Goal: find the biaxial strain in the (001) plane at which the volume per atom of Ga3As2N (I-4m2) reaches 18.467 Å³, within 0.020 Å³. Calculations with PBEsol in Quantum ESPRESSO. Runs are possible only at -0.8, 0, +0.8 and +1.6 %.

Run 1: 0 %, result 18.326 Å³.

Current result: too low. Because stretching a crystal usually gives it more volume, +0.8 % is the setting to try next. The run gives 18.465 Å³. This is within tolerance of the target, so the search ends.